What pressure brings the minimum direct gap of WMoS4 (C2/m) to 2.058 eV? We accept anything within 0.005 eV and find it with HSEsol calculations in the unnamed code. These calculations use structures that were relaxed with a different method, PBE+D3(BJ). Keep in mind that runs are possible only at 0, 1.5, 3 and 6 GPa, and at no other setting.

First we try 6 GPa. The result is 1.983 eV. Since the first run sat at one end of the range and its value was already too low, there is only one direction left to go. So we move to 3 GPa, which gives 2.034 eV. A straight line through the last two runs reaches the target at about 1.6 GPa. The nearest setting we can use is 1.5 GPa, and it gives 2.057 eV. Close enough, so no further runs are needed.

Here are all the runs described above, in the order they were made.

```
pressure (GPa)	minimum direct gap (eV)
6	1.983
3	2.034
1.5	2.057
```